The question is at which biaxial strain in the (001) plane the isotopically pure lattice thermal conductivity at 300 K of Sc2InN3 (I4/mmm) comes to 12.11 W/(m K), within 0.20 W/(m K). The runs use PET-OMat-S in UPET. Runs are possible only at -0.75, 0, +0.75 and +1.5 %.

Start at -0.75 %. The run gives 14.36 W/(m K).

The first run used a setting at one end of the range. Its value was too high. Only settings on one side remain. The next run uses 0 %. It gives 13.12 W/(m K).

A linear estimate from the last two runs gives about +0.61 %. The run is made at +0.75 %, the nearest setting. Result: 12.19 W/(m K).

The result is close enough to the target. No further run is needed.